Using VASP 6.6.1 with PBE0, 10 crystals that contain arsenic are screened one at a time for a minimum direct gap of 1.63 eV, within 0.20 eV. All geometries come from an earlier relaxation with PBE.

Known values of mean atomic mass for all candidates are given in the following table.

| candidate | structure | mean atomic mass (u) |
|---|---|---|
| Al3AsP2 | I-4m2 | 36.30 |
| Mg3As2O8 | P2_1/c | 26.98 |
| Ga5As4P | I-4 | 67.93 |
| GaInAs2 | P-4m2 | 83.60 |
| InAs | wurtzite | 94.87 |
| ZnSnAs2 | P-4m2 | 83.48 |
| NaAsF6 | R-3 | 26.49 |
| AlBBiAs | P3m1 | 80.42 |
| AlGaSbAs | Pm | 73.35 |
| AlCuAsBr | I2_12_12_1 | 61.34 |

For crystals that contain arsenic, earlier results link a higher mean atomic mass to a smaller minimum direct gap in most cases. The choice of candidates follows that trend.

The first candidate is Al3AsP2, and its minimum direct gap comes out as 3.30 eV. With the result too high, the search moves to AlCuAsBr, whose mean atomic mass is 61.34 u, a higher value. It yields 2.92 eV. Next, AlGaSbAs, picked for its higher mean atomic mass of 73.35 u because the last value was too high. It returns 1.35 eV. The next choice follows a straight line through the last two results, which reaches the target at a mean atomic mass near 71.21 u. Nearest remaining is Ga5As4P (67.93 u), with 1.93 eV. Search status: closed without a match. Based on the results so far and the rule guiding the search, the wanted crystal should have a mean atomic mass between 67.93 u and 73.35 u. None of the untried candidates falls in that range. The closest result was that of AlGaSbAs, at 1.35 eV.